The following question is considered: at which pressure is a mean nearest-neighbour distance of 2.509 Å obtained for TiCo (CsCl type), within 0.002 Å? It is answered by calculations with PBEsol in VASP. The settings open to calculation are restricted to 0, 4, 8 and 12 GPa.

A first calculation is made at 0 GPa, giving 2.542 Å.

Because the current result is too high and pressure usually brings the atoms closer together, the search proceeds to 8 GPa. The value found there is 2.509 Å.

With this result the target of 2.509 Å is reached within the tolerance, and the search is ended.